### Pressure and the density of Mg3ZnO4 (P4/mmm)

The question here is at which pressure the density of Mg3ZnO4 (P4/mmm) comes within 0.01 g/cm³ of 4.57 g/cm³. I answered it with PBEsol calculations in VASP. My runs can be set up at 0, 2.5, 5 and 10 GPa and nowhere else.

I started at 0 GPa, which gives 4.45 g/cm³.

So far the value is too low. Since pressure raises the density, I moved to 5 GPa, which gives 4.57 g/cm³.

With this result the search is finished, after two runs in total.